Finding the biaxial strain in the (001) plane at which W4Te3Se2S3 (Pm) reaches a set density

Sought is the biaxial strain in the (001) plane that brings the density of W4Te3Se2S3 (Pm) to 8.192 g/cm³, to within 0.020 g/cm³, as calculated with rev-vdW-DF2 in VASP. Only the following settings are available: -1.5, 0, +1.5 and +3 %.

The first run, at 0 %, gives 8.317 g/cm³.

The value so far is too high. Since stretching a crystal usually lowers its density, the next setting is +1.5 %, which gives 8.194 g/cm³.

Here the result meets the target of 8.192 g/cm³ within the tolerance, and the search is finished.